At which pressure does the density of states near the Fermi level of ZrCo2Si2 (I4/mmm) reach 0.512 states/eV per atom, within 0.004 states/eV per atom? To answer this, we ran LDA calculations in GPAW. The available runs cover 0, 5, 10, 15 and 20 GPa, and nothing in between or beyond.

The search begins at 5 GPa, with a result of 0.484 states/eV per atom. Too low so far. To see which way the value moves, we add a run at 15 GPa, which gives 0.442 states/eV per atom.

From the last two runs, a linear estimate gives roughly -1.7 GPa. The next run is at 0 GPa, the nearest available, and gives 0.510 states/eV per atom. That result is within the tolerance, which ends the search.